Among 10 crystals of three elements, one is sought whose minimum direct gap equals 7.77 eV to within 0.30 eV. Calculations with r2SCAN in GPAW are made for a single candidate at a time. The crystal structures were relaxed beforehand with PBEsol, a different method from the one used for the values here.

The candidates, with their previously known mean atomic masses, are these:

```json
[
  {"candidate": "Zn3BeSe4 (P3m1)", "mean atomic mass (u)": 65},
  {"candidate": "NaBiS2 (R-3m)", "mean atomic mass (u)": 74},
  {"candidate": "YTaO4 (P-4m2)", "mean atomic mass (u)": 56},
  {"candidate": "Cs2HgSe2 (Pbam)", "mean atomic mass (u)": 125},
  {"candidate": "TiSnO3 (cubic perovskite)", "mean atomic mass (u)": 43},
  {"candidate": "Ga4SbAs3 (Amm2)", "mean atomic mass (u)": 78},
  {"candidate": "YNbO4 (Cmmm)", "mean atomic mass (u)": 41},
  {"candidate": "CsYF4 (R-3m)", "mean atomic mass (u)": 50},
  {"candidate": "SrCaF4 (R-3m)", "mean atomic mass (u)": 34},
  {"candidate": "LaYO3 (P-6m2)", "mean atomic mass (u)": 55}
]
```

The choice is guided by earlier results for crystals of three elements, in which a higher mean atomic mass usually accompanies a smaller minimum direct gap. A first calculation, for NaBiS2, returns 1.94 eV. The value falls short of the target, so the next candidate should have a lower mean atomic mass. SrCaF4, at 34 u, gives 7.88 eV. The result is within tolerance of the target, which identifies this as the crystal sought.